Task: find the biaxial strain in the (110) plane at which the maximum atomic spin moment of Fe (bcc) reaches 2.170 μB, within 0.005 μB. Calculations use PBEsol in VASP. Runs can only be made at the following settings: 0, +1, +2 and +3 %.

Starting at 0 %, the result is 2.071 μB. Setting +2 % was chosen next. The first run, at the end of the available range, had given a value below the target, which leaves only settings on one side. The run with +2 % gives 2.133 μB.

A straight line through the last two runs reaches the target at about +3.2 %. The nearest available setting, +3 %, gives 2.167 μB. The search ends here, since the result is close enough to the target. Total: three runs.